### Determination of the strain along [100] under uniaxial stress at which Ti2Pt2SiGe (P-4m2) attains a target mean nearest-neighbour distance

It was to be determined at which strain along [100] under uniaxial stress the mean nearest-neighbour distance of Ti2Pt2SiGe (P-4m2) comes to 2.557 Å within 0.001 Å. Calculations were performed with CP2K 2026.2 at the PBE level. The accessible settings are restricted to -3.6, -2.4, -1.2 and 0 %, and no runs are possible at any other value.

A first calculation was made at −3.6 %, yielding 2.542 Å.

A value that is too low has been obtained up to this point. Since stretching a crystal usually moves its atoms apart, the setting −1.2 % is selected next, and the result is 2.557 Å. The search was concluded at −1.2 %, where 2.557 Å meets the target of 2.557 Å. Altogether, two runs were needed.